The aim here is to find the volume per atom at which B (fcc) has a pressure of -10 GPa to within 2 GPa. We address this with r2SCAN in the unnamed plane-wave code. Runs are available at 5.355, 5.82, 6.053 and 6.286 Å³ and at no other settings.

Our first calculation was done at 6.286 Å³. It yields -19 GPa. The value so far is too low. Since a smaller volume means a higher pressure, the next run moved to 5.82 Å³, which gave 0 GPa.

The linear estimate based on the last two runs is about 6.07 Å³. Running at 6.053 Å³, the nearest setting on offer, gives -10 GPa. That result lies within the tolerance, and no further runs were needed. The search took three runs in total.